# Finding a crystal with a set density of states near the Fermi level among crystals of space group Pmn2_1

Among 12 crystals of space group Pmn2_1, one with a density of states near the Fermi level of 0.255 states/eV per atom is sought. The tolerance is 0.010 states/eV per atom. Calculations use PBEsol in the unnamed code and cover one candidate per run.

The volume per atom of each candidate is known from earlier calculations. The values are listed below.

| candidate | volume per atom (Å³) |
|---|---|
| Pt2SiGe | 15.531 |
| MnCoSeC | 11.998 |
| FeCoTeC | 13.200 |
| CoSbS | 16.452 |
| GaPd2Sb | 17.444 |
| ZrTiSn2 | 21.030 |
| PtSnSb | 23.125 |
| PdPtSiGe | 15.362 |
| NiAg2Sn | 16.121 |
| TiIrSi2 | 13.853 |
| HfPtSi2 | 15.229 |
| ZrTiN | 13.881 |

Earlier results cover crystals of space group Pmn2_1. Within this group, the density of states near the Fermi level is mostly lower when the volume per atom is larger. This trend guides the next choice.

First, CoSbS is tried. Its density of states near the Fermi level is 0.184 states/eV per atom. The value lies below the target. So the next candidate should have a smaller volume per atom. HfPtSi2 is chosen, at 15.229 Å³. Its result is 0.289 states/eV per atom. The target should lie near a volume per atom of 15.625 Å³, by a straight line through the last two results. Pt2SiGe has 15.531 Å³, the nearest value left. The calculation gives 0.235 states/eV per atom. The last result is too low. A crystal with a smaller volume per atom is next. This is PdPtSiGe, with a volume per atom of 15.362 Å³. It gives 0.256 states/eV per atom. This is the crystal looked for. The search concludes.